Finding the biaxial strain in the (001) plane at which Cs2BrCl (P4/mmm) reaches a target maximum zone-centre phonon frequency without LO shift

The question addressed here is which biaxial strain in the (001) plane brings the maximum zone-centre phonon frequency without LO shift of Cs2BrCl (P4/mmm) to 111.7 cm⁻¹, to within 0.5 cm⁻¹, and it is answered by a series of PET-OMAD-S calculations with UPET. Within the present set of calculations, the setting can take only the values 0, +1.2, +2.4 and +3.6 %, and values in between are not accessible.

A first calculation at +2.4 % gives a value of 113.0 cm⁻¹. This value is too high, and since a single run does not show which way to go, a second run is made at +3.6 %. It gives 110.7 cm⁻¹. No setting reaches the target of 111.7 cm⁻¹ within the tolerance. The results for the neighbouring settings +2.4 % and +3.6 % lie on either side of it, and +3.6 %, with 110.7 cm⁻¹, is the closer one. A straight line through both results crosses the target at approximately +3.1 %.